**Screening of sheets that contain phosphorus for a target electron affinity**

Question: which of 15 sheets that contain phosphorus has an electron affinity of 4.138 eV, within 0.060 eV? The electron affinity is calculated with PBE in GPAW, one candidate at a time.

The band gap of each candidate, known from earlier calculations, is listed below.

```
candidate  band gap (eV)
TaInP2Br2          0.434
SiGe5P6            1.560
Ga3P2N             0.824
CrPS4              0.797
Cd2PI              0.583
CrPSe4             0.226
Al2PBr             0.485
MnNiP2S6           0.179
P2SeS2             2.206
Si5GeP6            1.830
SiGeAsP            1.623
P2Te2S             0.705
BiPTe2Se           0.589
AlP                2.287
Si2GeP3            1.765
```

Trend for sheets that contain phosphorus from earlier results: larger band gap, mostly smaller electron affinity. The search follows this trend. P2SeS2 is taken first. Result: 3.686 eV. The result is too low. SiGeAsP, with a smaller band gap of 1.623 eV, follows and gives 3.948 eV. Below target, so the next choice is Ga3P2N, with a smaller band gap of 0.824 eV. It yields 4.111 eV. Ga3P2N gives 4.111 eV and so meets the target.